We search 12 crystals that contain silicon for a longitudinal speed of sound of 5.62 km/s, within 0.07 km/s, and calculate the longitudinal speed of sound for one candidate at a time with PET-OMat-S in UPET.

For every candidate, the mean atomic mass is already known. The table shows these values.

```
candidate     structure  mean atomic mass (u)
ZrTiNiSi3          Amm2                 47.01
HfSi3Ge2N8           Cm                 37.15
Ag2HgSiTeSe3         Cm                101.12
TiIrSi2            Pmmm                 74.06
Ti2Ni2PtSi       P2_1/m                 72.71
Mn4GaCo2Si        P-4m2                 54.43
ZrTaW2Si8          C222                 72.04
SiSn               C2/m                 73.40
Mn4Co2SiSn        P-4m2                 60.55
HfCoRuSi2          Cmme                 78.93
Li2FeSiO4         I-42m                 20.23
Ta2NbSiC2          I4mm                 84.49
```

Earlier results for crystals that contain silicon show that those with a higher mean atomic mass mostly have a lower longitudinal speed of sound. I use this to guide the choice. The search opens with Ag2HgSiTeSe3, which gives 3.18 km/s. The value falls short of the target. We therefore try Mn4Co2SiSn, which has a lower mean atomic mass of 60.55 u, and obtain 6.13 km/s. A linear estimate from the last two results points to a mean atomic mass of about 67.56 u. ZrTaW2Si8 comes closest among those left, with 72.04 u, and gives 6.39 km/s. The rule of thumb fails for ZrTaW2Si8, whose result lies further from the target. Clearly the mean atomic mass does not tell the whole story, and the search goes on. To bring the result down, we look for a crystal with a higher mean atomic mass. Ta2NbSiC2, at 84.49 u, gives 5.58 km/s. The search stops here, after four runs, because this crystal meets the target closely enough.